The minimum direct gap of Si2GeN4 (Pm) is to be brought to 4.17 eV, within 0.02 eV, by a suitable choice of pressure. The calculations use PBE in Quantum ESPRESSO 7.5. Structural relaxation had been done earlier, with PBEsol. The choice is limited to 0, 5, 10 and 15 GPa, since these are the only settings at which runs can be made.

The result of the first run, at 0 GPa, is 3.72 eV. The first run used a setting at one end of the available range, and its result was too low. Only settings on one side of it remain, so the next run uses 5 GPa, which gives 3.93 eV.

Following a straight line through the last two runs, the target lies near 10.7 GPa. The next run uses 10 GPa, the nearest setting, and gives 4.09 eV. The last step went the right way but not far enough, so the next run is at 15 GPa, further on. It gives 4.18 eV. This is close enough to the target to fall within the tolerance, and the search finishes with four runs.